This section describes a search for the strain along [0001] under uniaxial stress that brings the minimum direct gap of Al3Ga2As2P3 (R3m) to 1.133 eV, with a tolerance of 0.005 eV. All runs use PBE+D3(BJ) in CP2K. Prior to these calculations, all structures were relaxed with PBE. Only the settings 0, +0.75, +1.5 and +2.25 % are available for runs.

At 0 %, a value of 1.187 eV is obtained in the first run. Because the first run was placed at the end of the available range and its value was too high, the search is restricted to the settings on one side. The next run uses +0.75 %, and 1.165 eV is obtained.

The last two runs are joined by a straight line, which meets the target at roughly +1.84 %. A run at +1.5 %, the nearest available setting, yields 1.133 eV. With this result inside the tolerance, the search is complete after three runs.

The table below lists each run described above, in the order of execution.

| strain (%) | minimum direct gap (eV) |
|---|---|
| 0 | 1.187 |
| 0.75 | 1.165 |
| 1.5 | 1.133 |